### Finding the strain along [100] under uniaxial stress at which Sn2Sb2Se5 (Cm) reaches a target volume per atom

To find the strain along [100] under uniaxial stress that brings the volume per atom of Sn2Sb2Se5 (Cm) to 29.038 Å³ (tolerance 0.030 Å³), we ran a series of PBE calculations in VASP 6.6.1. Within this study, runs can be made at -3, -2, -1 and 0 % and at no other setting.

The first run, at 0 %, gives 29.402 Å³. At this stage the result was too high. It is known that stretching a crystal usually gives it more volume, so -2 % was chosen next, giving 29.043 Å³. No further settings were tried, as this value falls within the tolerance. The search thus required two runs.